Suppose we need the heat capacity at 300 K of HgTe (zinc blende) to be 23.73 J/(K·mol of atoms), to within 0.05 J/(K·mol of atoms). At which share of Hg replaced by Mg does that happen? Calculations with PBEsol in Quantum ESPRESSO can tell us. For this question, the allowed settings are 0, 25, 50, 75 and 100 %. A run at any other setting is not possible.

Our first try is at 100 %, and it gives 23.50 J/(K·mol of atoms). The first run already used a setting at the end of the range, and its value came out too low. That leaves only the settings on one side of it, so the next run uses 75 %. It gives 23.75 J/(K·mol of atoms). That is within the tolerance, so 75 % is the answer, with 23.75 J/(K·mol of atoms) after two runs. An interpolation between the runs suggests that exactly 23.73 J/(K·mol of atoms) lies at about 77.0 %.